**Searching crystals that contain cadmium for a given band gap**

Among 11 crystals that contain cadmium, the search looks for one with a band gap of 0.555 eV (within 0.070 eV). Each candidate is calculated separately with PBEsol in VASP. Earlier calculations give the formation energy for every candidate, as shown in the following table.

```
candidate      structure  formation energy (eV/atom)
CdSnH2O4              Pm                      -1.381
ZnBe2Cd3S6            P1                      -0.766
Cd4Bi2O           I4/mmm                      -0.136
CdAu3         Cu3Au type                      -0.128
CdSn3TeS3           Pmm2                      -0.379
Cd4HgS5             Imm2                      -0.529
MgGa2In2CdO8          Pm                      -1.839
Cd4Hg2TeSe5         P3m1                      -0.411
MgZn8CdO10          P3m1                      -1.549
Mg3Cd3SeS5          Pmm2                      -0.963
Mg4ZnCdTe6            Cm                      -0.666
```

Within crystals that contain cadmium, previous results show an opposite trend between the two properties: as the formation energy increases, the band gap mostly decreases. The next candidate is chosen with this in mind. First, CdSnH2O4 is calculated. Its band gap is 1.055 eV. That is above the target. The next candidate therefore has a higher formation energy: Mg3Cd3SeS5, at -0.963 eV/atom, which gives 0.592 eV. The search stops here, since this crystal is the one that was looked for.